The pressure that gives Al5GaAs6 (Pmm2) a chosen volume per atom

At which pressure does the volume per atom of Al5GaAs6 (Pmm2) reach 22.979 Å³? A deviation of 0.030 Å³ is allowed. The runs use PBEsol in GPAW 26.7.0. The settings at which a calculation may be performed are restricted to 0, 0.5, 1 and 2 GPa.

A first calculation at 0.5 GPa gives 22.821 Å³.

So far the result was too low. It is known that pressure lowers the volume per atom. That pointed to 0 GPa as the next setting. The run gave 22.977 Å³. This result is within the tolerance. In total the search used two runs.